This search asks which biaxial strain in the (11-20) plane gives AlPO4 (P3_121) a band gap of 6.575 eV, to within 0.005 eV. Each step is an r2SCAN calculation in GPAW 26.7.0. Each candidate setting must come from this list: -2.4, -1.6, -0.8 and 0 %.

We start at 0 % and obtain 6.524 eV. No setting lies past the first one, and that first run gives a value that is too low. The search therefore turns to the remaining side and tries -0.8 %, which produces 6.558 eV. The change moved the result toward the target but not all the way. A run at -1.6 % gives 6.585 eV. Neither -1.6 % nor -0.8 % hits the target within the tolerance, although these neighbouring settings bracket 6.575 eV. The closest result belongs to -1.6 %, at 6.585 eV. Drawing a straight line between the two gives an estimate of about -1.30 % for where the target lies.